## Search for a specified maximum zone-centre phonon frequency without LO shift among crystals that contain aluminium

Which of 14 crystals that contain aluminium has a maximum zone-centre phonon frequency without LO shift of 397.9 cm⁻¹, to within 20.0 cm⁻¹? To answer this, the maximum zone-centre phonon frequency without LO shift is calculated for individual candidates in turn, using PBEsol in VASP.

The candidates and their volume per atom, as obtained in earlier calculations, are listed in the table below.

```
candidate         volume per atom (Å³)
Mg2AlPd (F-43m)                   16.4
Sc5AlN6 (P-6m2)                   12.7
AlCd (Fd-3m)                      19.8
AlGa4P5 (I-4m2)                   20.2
AlAsN2 (P3m1)                     13.7
Y2AlInN4 (P-4m2)                  14.7
AlIn3As4 (I-42m)                  26.7
TiAl6W (P4/mmm)                   15.1
AlWB (Cmcm)                       11.5
Al2GaN3 (P4/nmm)                   8.7
AlIn4As3P2 (C2)                   25.9
La2AlGaO6 (I4/m)                  11.2
Al5As2P3 (Imm2)                   21.4
AlFe3Si (Pm-3m)                   14.0
```

Within crystals that contain aluminium, earlier results show a lower maximum zone-centre phonon frequency without LO shift for most of those with a larger volume per atom. This serves as a guide in choosing among the candidates.

The first candidate is AlAsN2, whose maximum zone-centre phonon frequency without LO shift comes out as 846.2 cm⁻¹.

To lower the result, the next crystal has a larger volume per atom: AlIn4As3P2, at 25.9 Å³. Its calculation gives 403.7 cm⁻¹.

This is the crystal in question, and no further candidates are examined.